### Tuning the band gap of LaCuO2 (R-3m) by strain along [11-20] under uniaxial stress

At which strain along [11-20] under uniaxial stress does the band gap of LaCuO2 (R-3m) reach 2.359 eV, within 0.008 eV? Calculations with PBEsol in VASP answer the question. Calculations are available only at 0, +1, +2 and +3 %.

The search begins at +2 %, which gives 2.305 eV.

As the value falls short of the target and the direction is not yet known, the next run is at 0 %. It gives 2.413 eV.

A linear estimate from the two latest runs gives about +1.0 %. Running at +1 %, the closest available setting, yields 2.359 eV.

The result is within the tolerance, and with that the search is complete after three runs.